For K2TaSbO6 (P4/mmm), the share of O replaced by N is adjusted until the lattice parameter a comes to 3.983 Å, within 0.002 Å. The lattice parameter a is calculated with PBEsol in the unnamed plane-wave code. Runs are available only at 0, 3.33, 8.33 and 16.67 %.

The search starts at 8.33 %. The result is 4.005 Å. The value exceeds the target. With only one run the direction is unclear. At 16.67 %, the second run gives 4.018 Å.

The last step went the wrong way. The next run is at 3.33 %, on the other side. It gives 3.993 Å. The result is closer but not yet there. A run further on, at 0 %, gives 3.984 Å. The target of 3.983 Å is reached within the tolerance. The search ends here after four runs.

Each run described above appears in the table below. The order is the order of computation.

```
share replaced (%),a (Å)
8.33,4.005
16.67,4.018
3.33,3.993
0,3.984
```